Effect of share of Sn replaced by Pb on the density of SiGeSn2 (Pmm2)

At which share of Sn replaced by Pb does the density of SiGeSn2 (Pmm2) reach 5.135 g/cm³, within 0.100 g/cm³? Calculations with PET-OMAD-S in UPET answer this. The data set covers 0, 25, 50 and 100 % and no other settings.

The search begins at 100 %, with a result of 7.017 g/cm³. The first result, from an end setting, was too high. Settings on one side are all that is left. We try 50 % next. The result is 6.125 g/cm³. The direction is right, but the step was too small. A run at 0 % gives 5.096 g/cm³. This matches the target of 5.135 g/cm³ within the tolerance. The search stops after three runs.